The search looked for a band gap of 8.448 eV, within 0.200 eV, among 15 crystals that contain oxygen. Each candidate was calculated in turn in GPAW 26.7.0 at the GLLB-SC level. Before these calculations, all structures had been relaxed with PBEsol.

For all candidates, the mean atomic mass was known beforehand:

| candidate | structure | mean atomic mass (u) |
|---|---|---|
| TiO2 | P3_221 | 26.62 |
| TaNO | P2_1/c | 70.32 |
| Si3SnO8 | P2/m | 27.58 |
| SiGe3O8 | C2 | 31.16 |
| Ti3Zn2O8 | R-3m | 30.95 |
| KAlSiO4 | P6_3 | 22.59 |
| Si3GeO8 | Pmmm | 23.74 |
| LiSiNO | Pca2_1 | 16.26 |
| MgSnO3 | cubic perovskite | 38.20 |
| TiO2 | I4_1/amd | 26.62 |
| Sr2TiPbO6 | P4mm | 52.63 |
| HfTiO4 | P2/c | 48.39 |
| Hf3TiO8 | P-4m2 | 59.28 |
| SiGeO4 | I-4 | 27.45 |
| Na2HgO2 | I4/mmm | 55.71 |

In earlier results for crystals that contain oxygen, those with a higher mean atomic mass tended to have a smaller band gap. Candidates were chosen with this in mind.

1. The search began with MgSnO3, which gave 3.813 eV.
2. A candidate with a lower mean atomic mass was needed because the result was too low. LiSiNO, with 16.26 u, gave 8.671 eV.
3. A linear estimate from the last two results placed the target near a mean atomic mass of 17.27 u. The closest candidate left was KAlSiO4, with 22.59 u, which gave 8.645 eV.

The target was reached by KAlSiO4, at 8.645 eV.